Which of 9 crystals that contain titanium has a formation energy of -0.1914 eV/atom, within 0.0300 eV/atom? The formation energy is calculated for one candidate at a time with PET-OMat-S in UPET 0.3.1. Previously calculated mean nearest-neighbour distance for each candidate:

```
candidate    structure  mean nearest-neighbour distance (Å)
Ti2IrSi2        P4/mbm                               2.4726
Ti2W2Si3Ge          Pm                               2.5848
TiTaMo            Imma                               2.7433
Ti2CoCu           P4mm                               2.5496
Ti2TaNi3Ge3       Amm2                               2.4716
TiMo3           P4/mmm                               2.7333
TiAlW             Fmm2                               2.6986
ZrTi2CrC4         C2/m                               2.1438
KTiAsCl2         P-6m2                               2.6058
```

Earlier results for crystals that contain titanium show that those with a larger mean nearest-neighbour distance mostly have a higher formation energy. This guides the choice.

First calculated: Ti2IrSi2, at -0.9145 eV/atom. Too low. The next choice is TiTaMo, whose mean nearest-neighbour distance is larger at 2.7433 Å. It yields -0.0576 eV/atom. A straight line through the last two results puts the target at a mean nearest-neighbour distance of about 2.7010 Å. Of the remaining candidates, TiAlW comes nearest, with 2.6986 Å. It gives -0.1757 eV/atom. This is the crystal sought, and the search ends.